Which of 14 crystals with the Heusler structure has a minimum optical phonon frequency of 31 cm⁻¹, within 3 cm⁻¹? The minimum optical phonon frequency is calculated for one candidate at a time. The calculations use PBEsol in VASP.

The table below shows the mean nearest-neighbour distance for each candidate. These values come from earlier calculations.

```
candidate	mean nearest-neighbour distance (Å)
MnAlCu2	2.531
FeCoPd2	2.575
LuInCu2	2.795
MgZnCd2	2.915
MnNi2Hg	2.586
ScPd2Sn	2.813
ScInAg2	2.892
RbKAu2	3.423
Li2MgIn	2.870
NbGaNi2	2.558
LiGaAg2	2.704
BeAgPt2	2.626
ScAlCu2	2.656
LiGa2Sn	2.962
```

Earlier results for crystals with the Heusler structure show a trend. Those with a larger mean nearest-neighbour distance mostly have a lower minimum optical phonon frequency. This guides the choice. The first calculation is for MnAlCu2. It gives a minimum optical phonon frequency of 158 cm⁻¹. The result is above the target. A crystal with a larger mean nearest-neighbour distance is needed. LiGa2Sn has a mean nearest-neighbour distance of 2.962 Å, and it gives 95 cm⁻¹. A linear estimate points to a mean nearest-neighbour distance of roughly 3.400 Å. Of the remaining crystals, RbKAu2 is closest, with 3.423 Å. The calculation gives 31 cm⁻¹. This crystal meets the target of 31 cm⁻¹. The search is complete.